The search concerned ReW2MoS8 (P-6m2): at which pressure would its volume per atom be 17.536 Å³, within 0.030 Å³? It was carried out with r2SCAN+D3(BJ) in VASP. No settings other than 0, 0.5, 1, 1.5 and 2 GPa could be used for the runs.

At 1.5 GPa, the first calculation yielded 17.384 Å³. The current result was too low. As pressure lowers the volume per atom, the setting was moved to 0.5 GPa, where the value came out at 17.714 Å³. A straight line through the two most recent runs met the target at roughly 1.04 GPa. Since 1 GPa was the nearest available setting, it was taken next. It gave 17.540 Å³. The result was therefore close enough to the target of 17.536 Å³, and no further runs were made.